I looked for a crystal with a volume per atom of 12.1 Å³, within 0.3 Å³, among 12 crystals that contain tantalum, working through them one at a time with PBEsol in VASP 6.6.1. The table below lists the mean atomic mass of each candidate, which was already known.

```
candidate    structure  mean atomic mass (u)
TaBe2SbAs4        Pmm2                    78
TaAl2PO8            P2                    33
TaPb2BiO6         Pmm2                    90
Ta2VMoC4          R-3m                    70
YTaB4             Pmmm                    52
TaAlO4            Pnc2                    45
TaVGe             P3m1                   102
Ti2TaNbAl12       Pmmm                    43
SrLi2TaNbO7     P4/nmm                    41
Ta3NbN4O4           Cm                    63
Ta2NbCr3C6        Pmmm                    57
TaNb5C6           Pmm2                    60
```

The choice was guided by earlier results for crystals that contain tantalum, where those with a higher mean atomic mass mostly also have a larger volume per atom.

To begin with I took TaPb2BiO6, which gave 16.7 Å³. Being too high, the result pointed to a crystal with a lower mean atomic mass. That was Ta3NbN4O4, at 63 u, with a result of 13.4 Å³. A linear estimate from the last two results gives a mean atomic mass of roughly 52 u, so I took YTaB4, the nearest of those left at 52 u, and got 10.2 Å³. On a straight line through the previous two points the target falls at a mean atomic mass of about 59 u. Taking the nearest candidate left, TaNb5C6 (60 u), gave 11.3 Å³. The short answer is that we did not find it. Everything we have computed points to a mean atomic mass between 60 u and 63 u, and the rule guiding the search says the same, yet no remaining candidate sits in that interval. Across all four runs, the result that came closest was that of TaNb5C6, with 11.3 Å³.